Pressure and the change in volume per atom of Co3Pt (Cu3Au type)

The goal is the pressure at which Co3Pt (Cu3Au type) has a change in volume per atom of -2.00 %, to within 0.20 %. Runs use PBEsol in GPAW 26.7.0. The calculations can be run at 5, 10, 15 and 20 GPa and at no other settings.

Starting at 15 GPa, the result is -5.29 %. The value is too low. With a single point the direction is unclear, so we try 10 GPa, which gives -3.69 %. A linear estimate from the last two points puts the target near 4.7 GPa. We run at 5 GPa, the closest setting, and get -1.93 %. This matches the target of -2.00 % within tolerance. The search stops after three runs.